Tuning the maximum gap near the Fermi level of Ga3Te2Se (sheet) by share of Te replaced by Sb

At which share of Te replaced by Sb does the maximum gap near the Fermi level of Ga3Te2Se (sheet) reach 1.560 eV, within 0.030 eV? PBEsol calculations in GPAW answer this. The answer is limited to the computed settings, which are 0, 8.33, 12.5 and 25 %.

First run: 8.33 %, giving 1.431 eV. Too low so far. A second run at 12.5 % fixes the direction and gives 1.362 eV. A linear estimate through the last two points gives about 0.5 %, so the next run is at 0 %. It yields 1.553 eV. The result lies within the tolerance, and the search stops here.